We look for the biaxial strain in the (0001) plane that brings the volume per atom of MgZn4CuO6 (P3m1) to 12.07 Å³ within 0.04 Å³, using PBE in VASP. The set of possible settings consists of -3, -1.5, 0, +1.5 and +3 % and nothing in between.

A first run at −3 % returns 11.87 Å³. The current result is too low. We use the fact that stretching a crystal usually gives it more volume and choose 0 % as the next setting. This run gives 12.27 Å³.

Through the last two results, a straight line hits the target near −1.5 %. At −1.5 %, the nearest setting we can use, we get 12.07 Å³. This matches the target 12.07 Å³ within the tolerance, so no further run is needed. The search uses three runs.